**Finding the thickness of a film with (001) faces that sets the ionisation energy of Sr3SiO (Pnma)**

At which thickness of a film with (001) faces does the ionisation energy of Sr3SiO (Pnma) reach 1.811 eV, within 0.040 eV? Calculations with r2SCAN+D4 in the unnamed plane-wave code answer this. Only the values 3.5, 7, 10.6 and 14.1 Å can be sampled in the calculations.

We start at 3.5 Å. The result is 2.501 eV. Run one used the outermost setting, and the value came out too high. The remaining settings are all on one side. The search moved to 7 Å. This run gave 1.991 eV. The value moved toward the target but did not reach it. The next run goes further, to 10.6 Å. It gives 1.877 eV. Not far enough yet. Continuing in the same direction, the run at 14.1 Å gives 1.785 eV. This meets the target of 1.811 eV within the tolerance. The search ends.